Among 10 crystals of space group R-3 that contain oxygen, we calculate the lattice parameter a of one candidate at a time with AM05 in SIESTA, looking for one within 0.01 Å of 4.80 Å. Each candidate's mean atomic mass is known in advance, as the table shows:

| candidate | mean atomic mass (u) |
|---|---|
| ScInO3 | 41.6 |
| TaAg2SbO6 | 61.4 |
| Lu2CdSiO6 | 58.6 |
| La2O3 | 65.2 |
| In2CdSiO6 | 46.6 |
| Sc2AlBiO6 | 42.2 |
| AlCoO3 | 26.8 |
| La2CdSiO6 | 51.4 |
| CdSnO3 | 55.8 |
| ZnSnO3 | 46.4 |

Among crystals of space group R-3 that contain oxygen, a higher mean atomic mass has mostly gone together with a larger lattice parameter a in earlier results. That helps decide which candidate to try.

La2O3 goes first, and its lattice parameter a comes out at 6.23 Å.

That is too high, so the next pick has a lower mean atomic mass: AlCoO3, at 26.8 u. It gives 4.80 Å.

This is the crystal we were looking for.